Using VASP with PBEsol, I determine at which shear strain between [0001] and [11-20] the mean nearest-neighbour distance of Hf (hcp) is 3.0532 Å, to within 0.0030 Å. I can run the calculations only at the following settings: 0, +1.5, +3 and +4.5 %.

The first run, at 0 %, gives 3.0895 Å. The first run, at the extreme end of the available settings, gave a result that was too high, so only the settings on one side of it remain. I continue with +3 %, which gives 3.0519 Å. This is close enough to 3.0532 Å, so no further run is needed.